The question addressed here is what strain along [1-100] under uniaxial stress gives CoIr2Si6 (P-3m1) a transverse strain of 0.57 %, to within 0.10 %. Each step is a calculation with PET-MAD-S 1.6, carried out in UPET. The available settings are limited to -2, -1, +1 and +2 %.

Run 1 is at +1 % and gives -0.48 %.

It is known that a crystal that is stretched in one direction usually shrinks across it. As the value at this point was too low, -1 % was chosen next and returned 0.52 %.

This is within the tolerance of the target, so the search ends here.